**Finding the biaxial strain in the (001) plane that gives SiGe2 (I4_1/amd) the band gap we want**

You wanted to know at which biaxial strain in the (001) plane SiGe2 (I4_1/amd) has a band gap of 0.16 eV, to within 0.02 eV. I ran optB86b-vdW in VASP 6.6.1 at several settings to find out. Only 0, +1, +2 and +3 % are available as settings for these runs.

The first run, at 0 %, gave 0.48 eV.

After the first result came back too high at an end of the range, the search could only go one way. +2 % was next in line and returned 0.27 eV.

Drawing a straight line through the last two results puts the target near +3.0 %, so I went to the closest setting, +3 %, and got 0.17 eV.

That was close enough, so the search ended after three runs.

All of the runs above are collected here in the order I ran them.

| strain (%) | band gap (eV) |
|---|---|
| 0 | 0.48 |
| 2 | 0.27 |
| 3 | 0.17 |